Calculations with PBE in Quantum ESPRESSO 7.5 are used to find which of 11 crystals that contain gallium reaches a volume per atom of 36.26 Å³, within 0.50 Å³. We go through the candidates one by one. The table below gives the mean atomic mass of each candidate, which is known in advance.

```
candidate          mean atomic mass (u)
Ga2PN (P3m1)                         46
ScAlGa2O6 (R-3)                      31
GaSbO4 (P3_121)                      43
VGaSi2O8 (I-4m2)                     25
GaMo2C (P6_3/mmc)                    68
GaBiO4 (P3_121)                      57
BaAlGaTe4 (I222)                    106
GaPt (P2_13)                        132
AlGaIn2P4 (Pmm2)                     56
Al3GaAs2P2 (Fmm2)                    45
YAlGa2N4 (P-42m)                     39
```

A trend from earlier results guides the choice. Among crystals that contain gallium, those whose mean atomic mass is higher mostly have a volume per atom that is larger.

Our first calculation is for Al3GaAs2P2. The volume per atom is 22.19 Å³.

We are below the target, so the next crystal should have a higher mean atomic mass. BaAlGaTe4 fits, with 106 u, and gives 36.30 Å³.

This is within the tolerance of the target, so this crystal is the one we were looking for.